The task here is to find, among 8 films that contain vanadium, a crystal whose surface energy is 0.98 J/m² within 0.02 J/m². Each candidate is calculated in turn with PET-OMat-S+D3(BJ) in UPET 0.3.1. Earlier calculations provide the mean nearest-neighbour distance of every candidate. These values are collected in the following table.

| candidate | crystal structure | film | mean nearest-neighbour distance (Å) |
|---|---|---|---|
| NbVO5(010) | Cm | 9.3 Å | 1.7671 |
| MgVO3(010) | Cmcm | 10.1 Å | 1.8449 |
| V2O5(010) | Pmmn | 17.3 Å | 1.7226 |
| BiVO4(100) | I4_1/amd | 11.0 Å | 1.8372 |
| Na3VO4(100) | I-42m | 7.5 Å | 1.9137 |
| TaVO5(010) | P2_1/m | 9.3 Å | 1.8084 |
| VCrO4(110) | Cmcm | 4.6 Å | 1.8217 |
| HfVO4(001) | P2_1 | 5.0 Å | 1.9474 |

To guide the choice, we rely on earlier results for films that contain vanadium: in these, a larger mean nearest-neighbour distance is mostly found together with a higher surface energy.

Starting with BiVO4(100), we obtain a surface energy of 0.53 J/m². To raise the value, the next candidate is Na3VO4(100), with a larger mean nearest-neighbour distance, namely 1.9137 Å. Its result is 1.03 J/m². Too high. Following the rule of thumb, we move to a smaller mean nearest-neighbour distance and calculate MgVO3(010) (1.8449 Å), which gives 0.99 J/m². This crystal therefore meets the target of 0.98 J/m² within the tolerance, and the search ends after three runs.